Crystals that contain aluminium: looking for a given formation energy

Out of 12 crystals that contain aluminium, we want one whose formation energy comes to -0.6402 eV/atom, with a tolerance of 0.0500 eV/atom. The formation energy is computed with MACE-MPA-0 in MACE 0.3.16, one candidate after another. Earlier calculations give the volume per atom for each of the candidates, as listed below.

| candidate | structure | volume per atom (Å³) |
|---|---|---|
| NbAlN | P31m | 12.168 |
| Ti3AlB | Pm-3m | 15.105 |
| HfNb3Al2C2 | P3m1 | 15.283 |
| Al3Ag | Cu3Au type | 16.685 |
| AlCu2Ru | Heusler | 13.005 |
| Nb2AlCo7Mo3 | R3m | 12.833 |
| AlInCdO4 | Imma | 12.535 |
| AlCuTe2 | Ama2 | 28.248 |
| Sc3Al3Ga2N8 | Pm | 12.254 |
| Al3In2P5 | Imm2 | 22.898 |
| GaAlN2 | Cmmm | 11.647 |
| GaAlSb2 | Pmc2_1 | 29.806 |

Earlier results for crystals that contain aluminium show that those with a larger volume per atom mostly have a higher formation energy. We use this to guide the choice.

Our first candidate, GaAlSb2, gives a formation energy of -0.1718 eV/atom.

To bring the result down, we choose Al3In2P5, whose volume per atom of 22.898 Å³ is smaller. Its result is -0.4531 eV/atom.

From a straight line through the last two results, the target should sit at a volume per atom of about 18.303 Å³. Al3Ag, with 16.685 Å³, is the nearest remaining candidate and gives 0.0376 eV/atom.

The result for Al3Ag breaks the rule of thumb, a reminder that the volume per atom is not the only factor. The search continues. To bring the result down, we choose NbAlN, whose volume per atom of 12.168 Å³ is smaller. Its result is -0.6479 eV/atom.

This crystal meets the target of -0.6402 eV/atom within the tolerance, so we stop after four runs.